For Cu3AuSn4 (C2), find the biaxial strain in the (001) plane that gives a density of 9.127 g/cm³, to within 0.008 g/cm³. You compute each setting with PET-MAD-S 1.6 in UPET 0.3.1. You can run the calculation only at -1, -0.5, 0, +0.5 and +1 %.

Run one uses 0 % and returns 9.049 g/cm³. The current value is too low. From physics we know that stretching a crystal usually lowers its density, so -0.5 % is the sensible next choice. It yields 9.085 g/cm³. The last two runs, joined by a straight line, suggest about -1.08 %. The closest available choice is -1 %, and it yields 9.122 g/cm³. That meets the target within the tolerance. The search ends here, after three runs.